### Screening crystals that contain phosphorus for a target volume per atom

The aim is to find which of 10 crystals that contain phosphorus has a volume per atom of 13.59 Å³, within 0.30 Å³. The volume per atom is calculated with PBE in VASP, one candidate at a time.

The table below gives the known mean atomic mass of every candidate.

| candidate | structure | mean atomic mass (u) |
|---|---|---|
| Sn4P | Im-3m | 101.16 |
| GaP2 | P6_3/mmc | 43.89 |
| Be2SbP3 | P1 | 38.78 |
| GeP4 | P4/nbm | 39.31 |
| KP5 | P6/mmm | 32.33 |
| Be4PdP | F-43m | 28.91 |
| InP2N3 | P-3m1 | 36.46 |
| ScB2P3 | P3m1 | 26.58 |
| PN2 | Ibam | 19.66 |
| TaP3 | P6_3/mcm | 68.47 |

Earlier results for crystals that contain phosphorus show that those with a higher mean atomic mass mostly have a larger volume per atom. This trend guides the choice of the next candidate.

Starting with TaP3, we obtain 16.79 Å³.

Since the last result is too high, GaP2 is chosen next for its lower mean atomic mass of 43.89 u. The calculation gives 18.09 Å³.

Against the rule of thumb, GaP2 gave a value further from the target. The mean atomic mass alone does not decide the outcome, and the search goes on. As the result exceeds the target, we turn to a crystal with a lower mean atomic mass, namely ScB2P3 (26.58 u), which yields 13.72 Å³.

That value is close enough to the target of 13.59 Å³, so this crystal is the one sought.